### Biaxial strain in the (001) plane required for a target Fermi velocity in ZrHfN2 (P4/mmm)

This search determines the biaxial strain in the (001) plane that gives ZrHfN2 (P4/mmm) a Fermi velocity of 10.234 ×10⁵ m/s within 0.010 ×10⁵ m/s. Each run is an LDA calculation in SIESTA. Geometries come from a prior relaxation with PBEsol. Results can be obtained for 0, +0.8, +1.6 and +2.4 %, and for no setting in between or beyond.

The first run, at 0 %, gives 10.416 ×10⁵ m/s. The first run used the setting at one end of the range. Its value was too high. Only settings on one side are left, so +0.8 % is next. It gives 10.324 ×10⁵ m/s.

A straight line through the last two runs reaches the target at about +1.58 %. The nearest available setting is +1.6 %, which gives 10.231 ×10⁵ m/s. With 10.231 ×10⁵ m/s at +1.6 %, the target is reached. In total, three runs were needed.